# Picking a crystal with a set Young's modulus from crystals that contain titanium

Which of these 8 crystals that contain titanium has a Young's modulus of 62.1 GPa, give or take 10.0 GPa? One candidate at a time, PET-OMAD-S calculations in UPET 0.3.1 answer that.

The table below lists the mean nearest-neighbour distance of each candidate, as known from earlier calculations.

| candidate | mean nearest-neighbour distance (Å) |
|---|---|
| Zr2Ti2NbN5 (Immm) | 2.1690 |
| Hf5Ti5Nb2 (Pc) | 2.7540 |
| ScTi (Pmma) | 2.8862 |
| TiAl2W5 (P-4m2) | 2.5448 |
| HfTiC (R3m) | 2.1555 |
| Ti2VCN2 (Imm2) | 2.0623 |
| Ti2WMoSe2S2 (P3m1) | 2.4527 |
| TiTaW2 (Pmmm) | 2.7524 |

Among crystals that contain titanium, a larger mean nearest-neighbour distance mostly goes with a lower Young's modulus, at least in earlier results. That is a useful guide here.

A first run on Ti2WMoSe2S2 yields 253.9 GPa. With the last result too high, ScTi follows (mean nearest-neighbour distance 2.8862 Å, which is larger), and it gives 68.9 GPa. It falls within the tolerance, so the crystal has been found.